The question here is which strain along [100] under uniaxial stress sets the volume per atom of W3MoTe4Se4 (Cm) to 23.642 Å³, within 0.030 Å³, and we answer it with r2SCAN+D3(BJ) calculations in VASP 6.6.1. Calculations are possible at -1, 0, +1 and +2 % and at no intermediate or further settings.

Our first run uses 0 % and returns 23.260 Å³. So far the result is too low, and stretching a crystal usually gives it more volume. The search therefore continues with +1 % and obtains 23.456 Å³.

A linear estimate from the last two runs places the target near +1.9 %. We run at +2 %, the closest setting available, and obtain 23.651 Å³. The result meets the target within the tolerance, and the search stops after three runs.